Finding the pressure that gives In2Si2O7 (C2/m) a desired lattice parameter a

At which pressure does the lattice parameter a of In2Si2O7 (C2/m) come to 6.6570 Å, within 0.0060 Å? We settle this by calculations with PET-OMat-S in UPET 0.3.1. Calculations are available only at the following settings: 0, 3, 6 and 12 GPa.

The first run, at 0 GPa, gives 6.7256 Å. The value so far is too high. Since pressure usually shortens the lattice parameters, the next setting to try is 3 GPa, which gives 6.6875 Å. A linear estimate from the last two points puts the target near 5.4 GPa, so we run at 6 GPa, the closest setting, and obtain 6.6543 Å. That is close enough to the target of 6.6570 Å, and the search stops.